The search seeks, among 15 films that contain ruthenium, one with a surface energy of 2.20 J/m² to within 0.04 J/m², calculating each candidate in turn with SevenNet-l3i5 in SevenNet. Earlier calculations provide the mean nearest-neighbour distance for every candidate, as shown below.

\begin{tabular}{lrrr}
\hline
candidate & crystal structure & film & mean nearest-neighbour distance (Å) \\
\hline
CoNiRu2(110) & Pmmm & 8.4 Å & 2.525 \\
NiRuSiGe(001) & P2\_1 & 4.8 Å & 2.344 \\
GaRu3(0001) & P6\_3/mmc & 4.4 Å & 2.645 \\
Ta2RuRe(110) & Heusler & 6.8 Å & 2.674 \\
LaRu2Si2(101) & I4/mmm & 7.8 Å & 2.503 \\
NiPtRu2(010) & C2/m & 6.7 Å & 2.503 \\
RuGeO4(010) & Cmmm & 9.5 Å & 1.913 \\
Al4CoNiRu2(100) & I4/mmm & 4.2 Å & 2.441 \\
NiRuSi2(001) & P2\_1 & 9.1 Å & 2.378 \\
Al2Ru(100) & Fddd & 3.5 Å & 2.391 \\
Al6CoNi3Ru2(010) & Cmmm & 18.7 Å & 2.492 \\
YRu2Si2(100) & I4/mmm & 4.1 Å & 2.454 \\
MgRuN2(11-20) & R3m & 9.8 Å & 1.902 \\
Co3Ru4(11-20) & R-3m & 5.2 Å & 2.304 \\
PtRu(11-20) & WC type & 4.1 Å & 2.518 \\
\hline
\end{tabular}

Earlier results for films that contain ruthenium show that those with a larger mean nearest-neighbour distance mostly have a higher surface energy, which guides the choice of candidates.

MgRuN2(11-20) is taken first and gives 0.59 J/m².

Since the value is too low, CoNiRu2(110) follows, with its larger mean nearest-neighbour distance of 2.525 Å. The result is 2.07 J/m².

To raise the result, GaRu3(0001), with a larger mean nearest-neighbour distance of 2.645 Å, is calculated next: 1.98 J/m².

The value for GaRu3(0001) runs against the expected trend, and mean nearest-neighbour distance alone does not determine the outcome. Since the value is too low, Ta2RuRe(110) follows, with its larger mean nearest-neighbour distance of 2.674 Å. The result is 2.19 J/m².

This meets the target of 2.20 J/m² within the tolerance, so the crystal is the one looked for.